**The in-plane stress of BaMn2As2 (I4/mmm) as a function of biaxial strain in the (001) plane**

I looked for the biaxial strain in the (001) plane at which BaMn2As2 (I4/mmm) has an in-plane stress of 0.544 GPa, allowing 0.100 GPa either way, and used PBEsol in VASP for every run. The available settings are -1, -0.5, +0.5 and +1 %. No runs are possible between or beyond these values.

I started at +1 %, which gave 0.940 GPa.
At this point the result was too high. It is known that more stretching needs more tensile stress, and that told me which side to search on. The next setting was −0.5 %, with a result of −0.489 GPa.
The last two runs put the target at about +0.58 % on a straight line. At +0.5 %, the nearest available setting, I got 0.477 GPa.
Since this lies within the tolerance, no further runs were needed. The search took three runs in total.